Determination of the pressure at which HgSe (P3_221) attains a given band gap

For HgSe (P3_221), the band gap depends on the pressure. The aim is to find the setting that gives 0.997 eV within a tolerance of 0.010 eV, and r2SCAN+D3(BJ) calculations in GPAW 26.7.0 are used for this. The settings at which a calculation may be performed are restricted to 0, 0.5, 1 and 2 GPa.

A first run is made at 0 GPa, and a value of 1.068 eV is obtained. The first run is made at an extreme setting and yields a value that is too high. The remaining settings all lie on one side of it, so 0.5 GPa is chosen next. The result is 0.995 eV. The target of 0.997 eV is thus met within the tolerance, and the search is complete after two runs.